### Crystals of space group P3m1 with a target Young's modulus: a computational search

A crystal with a Young's modulus of 360.84 GPa within 10.00 GPa is sought among 9 crystals of space group P3m1. The calculations, performed one candidate at a time, employ MACE-MPA-0 in MACE. The following table gives the volume per atom of the candidates, taken from previous calculations.

| candidate | volume per atom (Å³) |
|---|---|
| Be3HgSeS3 | 18.0 |
| TaCrMo2N4 | 10.0 |
| MgZn4Cd3O8 | 14.0 |
| HfW5CN5 | 10.4 |
| Zr5Hf3N8 | 12.0 |
| ZrHfNb2N4 | 11.3 |
| Ga2InBSb4 | 28.3 |
| MgZn7S8 | 20.6 |
| ZnGeAsP | 22.0 |

Among crystals of space group P3m1, previous calculations indicate that a larger volume per atom generally accompanies a lower Young's modulus, and the selection is made accordingly.

1. The search starts with HfW5CN5, which gives 448.77 GPa.
2. The value lies above the target. The next candidate, MgZn4Cd3O8, has a larger volume per atom of 14.0 Å³ and gives 79.39 GPa.
3. Drawing a straight line through the last two points, the target corresponds to a volume per atom near 11.3 Å³. Of those left, ZrHfNb2N4 is closest at 11.3 Å³, and its result is 443.51 GPa.
4. A straight line through the last two results places the target at a volume per atom of about 11.9 Å³. Among the remaining candidates, Zr5Hf3N8 (12.0 Å³) comes closest and gives 364.72 GPa.

This crystal is therefore the one sought, and the search ends after four runs.